We ask what share of Al replaced by In brings the Young's modulus of AlCuO2 (R-3m) to 203.43 GPa, allowing a deviation of 6.00 GPa. The answer is sought through calculations with PET-OMAD-S in UPET. It should be kept in mind that the available settings are restricted to 0, 33.3, 66.7 and 100 %, and no calculation can be performed between or beyond them.

At 66.7 %, the starting point, the result is 143.73 GPa. The value so far lies below the target, but one run alone does not reveal the direction in which to move, so a second is made at 100 %, giving 89.30 GPa.

A straight line through the last two runs reaches the target at about 30 %. The nearest available setting is 33.3 %, which gives 166.19 GPa. On a linear estimate based on the last two runs the target lies at roughly 1 %. Of the settings available, 0 % comes closest, and there the result is 201.12 GPa. The value is within the tolerance, so the search stops at this point.

The runs described above are collected in the following table in the order in which they were carried out.

```
share replaced (%)	Young's modulus (GPa)
66.7	143.73
100	89.30
33.3	166.19
0	201.12
```